Li2CuSb (F-43m) and the strain along [111] under uniaxial stress needed for a target c-axis lattice thermal conductivity at 300 K

To find where the c-axis lattice thermal conductivity at 300 K of Li2CuSb (F-43m) comes to 5.10 W/(m K), within 0.07 W/(m K), we vary the strain along [111] under uniaxial stress and calculate each setting with PBEsol in VASP. We can compute the crystal only at -2, -1, +1 and +2 %.

We start at -1 % and obtain 4.93 W/(m K). Too low. To find the direction, we add a run at +1 % and obtain 3.95 W/(m K).

Wrong direction. We switch to the other side with -2 % and obtain 5.11 W/(m K). That meets the target of 5.10 W/(m K) within the tolerance, so no further runs are needed.

The table below lists every run described above, in the order we carried them out.

```
strain (%)  c-axis lattice thermal conductivity at 300 K (W/(m K))
-1                                                            4.93
1                                                             3.95
-2                                                            5.11
```